The question was which of 12 crystals of space group I4mm had a Young's modulus of 62.55 GPa, within 5.00 GPa. We calculated the Young's modulus one candidate at a time, with SevenNet-0 in SevenNet. Each candidate had a volume per atom from previous calculations. These values are listed below.

```
candidate     volume per atom (Å³)
Sr3ZrOsO7                    14.68
ErMn2AlAs                    16.52
Sr3ZrRuO7                    14.64
NiCuRh                       12.43
SrTi2PbO6                    12.95
SmMn2AlAs                    17.11
NiIrRuSi6                    14.49
Ta2V2Si4AsP3                 14.58
La4SnPb3O4                   24.87
EuAlGa3                      21.10
Co2Ni2RuSi10                 13.52
MoSiGe                       14.44
```

Earlier results for crystals of space group I4mm showed a pattern. Those with a larger volume per atom mostly had a lower Young's modulus. This guided the choice.

The first candidate was Sr3ZrOsO7. Its Young's modulus came out as 145.45 GPa. The result was above the target. We chose EuAlGa3, whose volume per atom was larger at 21.10 Å³. It gave 28.87 GPa. Too low. The next candidate needed a smaller volume per atom. SmMn2AlAs had 17.11 Å³ and gave 68.11 GPa. The search ended without a match. The results so far and the search rule put the wanted volume per atom between 17.11 Å³ and 21.10 Å³. No untried candidate lay in that range. The closest result was that of SmMn2AlAs, at 68.11 GPa.